Which of these 8 crystals with the spinel structure that contain nitrogen has a formation energy of -1.13 eV/atom, give or take 0.05 eV/atom? We work through them one by one with PBEsol runs in VASP 6.6.1.

Below is the volume per atom per candidate, as found in earlier calculations.

```
candidate,volume per atom (Å³)
Ge2SiN4,9.394
Si2GeN4,8.790
Fe2GeN4,9.144
ZrHf2N4,13.085
Hf2SiN4,11.383
SiSn2N4,11.405
ZrSi2N4,9.986
Zr2SiN4,11.694
```

The choice is guided by earlier results for crystals with the spinel structure that contain nitrogen, where a larger volume per atom mostly came with a lower formation energy.

We started with Zr2SiN4. Its formation energy comes out at -1.29 eV/atom.

Below target. Next is Hf2SiN4, with a smaller volume per atom (11.383 Å³). Result: -1.42 eV/atom.

Not what the rule of thumb predicted: Hf2SiN4 is further off. Volume per atom isn't everything here. On to the next. Since the result lies below the target, the next candidate should have a smaller volume per atom. This is Ge2SiN4, with 9.394 Å³, and its calculation gives -0.41 eV/atom.

Since the value exceeds the target, the next candidate is ZrSi2N4, whose volume per atom is larger at 9.986 Å³. Its result is -1.11 eV/atom.

This is the crystal we were looking for, found after four runs.